The search covers 13 crystals of four elements, with a target maximum zone-centre phonon frequency without LO shift of 845.7 cm⁻¹ and a tolerance of 20.0 cm⁻¹. The maximum zone-centre phonon frequency without LO shift of one candidate at a time is calculated with PBE in GPAW 26.7.0.

Earlier calculations give the following values of mean nearest-neighbour distance for the candidates.

| candidate | structure | mean nearest-neighbour distance (Å) |
|---|---|---|
| RbMg2AsS | I-4m2 | 2.61 |
| La2TiPbO6 | R-3 | 2.13 |
| Sr2ZrSnO6 | I4/m | 2.19 |
| SrTi2SnO6 | P4mm | 1.99 |
| HfTiPb2O6 | P4/mmm | 2.17 |
| Lu3CuTe2S3 | P-62m | 2.48 |
| GaCuTeSe | Cc | 2.49 |
| SiGe2PbO8 | P2 | 1.86 |
| Cs2InAgBr6 | Fm-3m | 2.99 |
| Ba2ZrTiO6 | Fm-3m | 2.20 |
| Cd2HgSeS2 | P3m1 | 2.58 |
| Ba2SnPbO6 | Fm-3m | 2.28 |
| LiScCoH5 | P4/nmm | 1.72 |

Earlier results for crystals of four elements show that a larger mean nearest-neighbour distance mostly comes with a lower maximum zone-centre phonon frequency without LO shift. This trend guides the choice of candidates.

First, GaCuTeSe is calculated. Its maximum zone-centre phonon frequency without LO shift is 224.2 cm⁻¹. The value lies below the target, so SrTi2SnO6, whose mean nearest-neighbour distance is smaller at 1.99 Å, is calculated next. It gives 838.6 cm⁻¹. This matches the target within the tolerance, so this crystal is the one sought.